# Finding the biaxial strain in the (111) plane for a target density in CoSi (CsCl type)

We look for the biaxial strain in the (111) plane that brings the density of CoSi (CsCl type) to 6.402 g/cm³ (tolerance 0.010 g/cm³), calculating with PET-OMat-S in UPET 0.3.1. Settings available for runs: 0, +1.2, +2.4 and +3.6 %. Intermediate values are not covered.

A first run at 0 % yields 6.689 g/cm³. The current result is too high, and stretching a crystal usually lowers its density. The search therefore moves to +2.4 % and obtains 6.505 g/cm³. A linear estimate from the last two points puts the target near +3.7 %. We run at +3.6 %, the closest setting, and get 6.403 g/cm³. This matches the target of 6.402 g/cm³ within tolerance. The search stops after three runs.